Pressure needed to reach a target maximum zone-centre phonon frequency without LO shift in K2BrCl (P4/mmm)

We look for the pressure at which the maximum zone-centre phonon frequency without LO shift of K2BrCl (P4/mmm) equals 156.6 cm⁻¹, allowing a tolerance of 3.0 cm⁻¹. The answer comes from calculations with PBE in VASP 6.6.1. The data set covers the settings 0, 1.5, 3 and 4.5 GPa and no others.

At 0 GPa, the starting point, the result is 130.7 cm⁻¹. Run one used an extreme setting and fell short of the target. With only one direction left to try, 3 GPa came next and gave 175.9 cm⁻¹. The last two results, joined by a straight line, reach the target at about 1.7 GPa. Taking the nearest available setting, 1.5 GPa, gives 156.0 cm⁻¹. This is close enough to 156.6 cm⁻¹ to stop, after three runs in total.